The goal is the pressure at which Li2Ag4O3 (P-3m1) has a lattice parameter a of 2.9861 Å, to within 0.0040 Å. Each run uses PBEsol in VASP. The available settings are 0, 2, 4, 6 and 8 GPa. No others can be computed.

Start at 6 GPa. This gives 3.0062 Å.

So far the result is too high. We know that pressure usually shortens the lattice parameters. That points to 8 GPa, which gives 2.9883 Å.

The target is 2.9861 Å, and this result lies within the tolerance. We stop here.